Which biaxial strain in the (001) plane gives VAsO5 (P-1) an effective electron mass of 3.68 mₑ, within 0.05 mₑ? Runs with vdW-DF2 in SIESTA 5.4.2 settle it. The available settings are 0, +1, +2 and +3 %, and no others can be run.

The first run, at 0 %, gives 4.00 mₑ. Starting at the extreme setting left a value that is too high. Every remaining setting lies on one side. The next run uses +2 % and gives 3.37 mₑ.

The last two results, joined by a straight line, hit the target at about +1.0 %. A run at +1 %, the nearest setting, gives 3.66 mₑ. Close enough to the target. Search finished after three runs.